The aim is to find the biaxial strain in the (0001) plane that brings the mean nearest-neighbour distance of Zn2SeS (P3m1) to 2.3566 Å, to within 0.0010 Å. Calculations use PBEsol in GPAW. Any run has to use one of -0.8, 0, +0.8 and +1.6 %.

A first run at 0 % returns 2.3494 Å. So far the result is too low. Given that stretching a crystal usually moves its atoms apart, +0.8 % is the natural next step, and it gives 2.3563 Å. This lies within the tolerance of the target, so the search ends after two runs.